## Screening crystals of space group P312 for a target elastic constant C44

The question here is which of 15 crystals of space group P312 has an elastic constant C44 of 100 GPa, within 7 GPa. The elastic constant C44 is calculated one candidate at a time with PET-OMat-S in UPET. The table below gives the formation energy of the candidates, as obtained in earlier calculations.

```
candidate,formation energy (eV/atom)
ZrMoN2,-0.9178
TaNbAl10,-0.1951
Al10WMo,-0.1930
Li2FeP2Te6,-0.2076
TaMnAl10,-0.1449
VMoN2,-0.8024
TaAl10Re,-0.1928
NbAl10Mo,-0.2292
TiAl10W,-0.1775
HfMoN2,-0.9562
TaCrAl10,-0.1286
TiMoN2,-1.0093
Al10NiW,-0.1061
TiNbAl10,-0.2054
TaAl10Fe,-0.1268
```

Among crystals of space group P312, a higher formation energy has mostly gone together with a lower elastic constant C44 in earlier results. The search uses this as a guide.

The search begins with TaNbAl10. Its calculated elastic constant C44 is 92 GPa.

The result lies below the target. We therefore move to a lower formation energy and calculate NbAl10Mo (−0.2292 eV/atom), which yields 107 GPa.

This crystal therefore meets the requirement, which completes the search.